The aim was a volume per atom of 16.67 Å³ for AlAg (Pmmn), within 0.02 Å³, by varying the biaxial strain in the (010) plane. Calculations used PBE in the unnamed plane-wave code. Only -1.2, 0, +1.2 and +2.4 % are available as settings for the runs.

At 0 %, the result is 16.84 Å³. It is known that stretching a crystal usually gives it more volume. The result so far was too high, so the next setting was -1.2 %. This gave 16.66 Å³. The result is close enough to 16.67 Å³, so no further runs were needed. From interpolation between the runs, we estimate that 16.67 Å³ is met exactly at about -1.13 %.